# Which pressure gives Cu6RhIr (P-6m2) the right density

Here we're looking for the pressure that gives Cu6RhIr (P-6m2) a density of 12.3 g/cm³, within 0.1 g/cm³. The calculations are done with PBEsol in VASP. The runs are limited to 0, 4, 8 and 12 GPa, with nothing in between.

At 0 GPa, the result is 11.6 g/cm³.
We know that pressure raises the density. With the current value too low, the sensible next step is 8 GPa, and that gives 12.1 g/cm³.
A straight line through the last two runs hits the target at about 11.2 GPa. The nearest setting we can use is 12 GPa, which gives 12.3 g/cm³.
This is close enough to 12.3 g/cm³, within the tolerance, so the search is done after three runs.